Among 11 crystals that contain manganese, we look for a Fermi velocity of 4.2 ×10⁵ m/s. Anything within 0.1 ×10⁵ m/s will do. The Fermi velocity comes from PW91 calculations in SIESTA 5.4.2, done for one candidate after another. A note on structures. These were relaxed with PBE before the calculations here. Below is the known mean atomic mass of each candidate.

```
candidate	structure	mean atomic mass (u)
MnAlNiSn	F-43m	64.83
MnNiGeSn	F-43m	76.24
MnFePd2	Pmmm	80.91
MnCoNi2	Pmmm	57.81
MnFeNiPd	Pmmm	68.97
MnInNiSn	F-43m	86.79
MnFePt2	Pmmm	125.24
ZrMnInAu	P4mm	114.49
MnAlAu2	Heusler	118.97
MnInNi2	Heusler	71.79
Mn2NiAg	P4/mmm	69.11
```

For crystals that contain manganese, past results show a trend. When the mean atomic mass is higher, the Fermi velocity is mostly higher as well. We let this guide the search.

We begin with MnNiGeSn. Its calculated Fermi velocity is 3.6 ×10⁵ m/s. To bring the value up, the next candidate has a higher mean atomic mass: MnInNiSn (86.79 u). The result is 5.0 ×10⁵ m/s. A linear estimate gives a mean atomic mass of about 80.76 u. We choose MnFePd2, whose mean atomic mass of 80.91 u is the closest remaining. The calculation gives 3.7 ×10⁵ m/s. So far, nothing fits. Our rule, applied to the results, narrows the mean atomic mass to the range from 80.91 u to 86.79 u. We have no untried crystal in that range. The best we found was MnFePd2, at 3.7 ×10⁵ m/s.